**Target bulk modulus of HfB2 (P6/mmm): search over share of Hf replaced by Al**

Sought: the share of Hf replaced by Al at which HfB2 (P6/mmm) has a bulk modulus of 268.6 GPa, within 4.0 GPa. Calculated with PBEsol in VASP. Runs are possible only at the following settings: 0, 25, 50, 75 and 100 %.

First run at 25 %: 249.2 GPa.

The result lies below the target, and a single run gives no direction. The run at 50 % gives 233.5 GPa.

That step went the wrong way. Reversing to 0 % gives 266.0 GPa.

This is within the tolerance. The search is complete after three runs.